For HfTiS4 (Cmmm), the aim is a volume per atom of 20.858 Å³ within 0.060 Å³, reached by varying the biaxial strain in the (001) plane. The runs use PET-OMAD-S in UPET. Runs can be carried out at 0, +1.5, +3 and +4.5 %, and at no other setting.

A first calculation at 0 % yields 20.495 Å³. The value obtained so far is too low. Since stretching a crystal usually gives it more volume, the next run uses +3 %, which gives 21.232 Å³. By a linear estimate through the last two points, the target lies at about +1.5 %. The next run therefore uses +1.5 % and gives 20.847 Å³. This is within the tolerance, and the search ends after three runs.